## Finding the strain along [100] under uniaxial stress that gives CaSO4 (Cmcm) a chosen minimum direct gap

The aim is to find the strain along [100] under uniaxial stress that gives CaSO4 (Cmcm) a minimum direct gap of 7.478 eV, to within 0.006 eV. Runs with r2SCAN in VASP settle the question. Runs are available only at the following settings: -1.6, -0.8, 0, +0.8 and +1.6 %.

Starting at 0 %, the calculation gives 7.424 eV. The value is below the target, and a single run cannot tell the direction. A second run at -0.8 % gives 7.453 eV. The last two runs, joined by a straight line, give an estimate of about -1.49 %. The next run therefore goes to -1.6 %, the nearest available setting, giving 7.479 eV. That is within the tolerance, so the search ends here.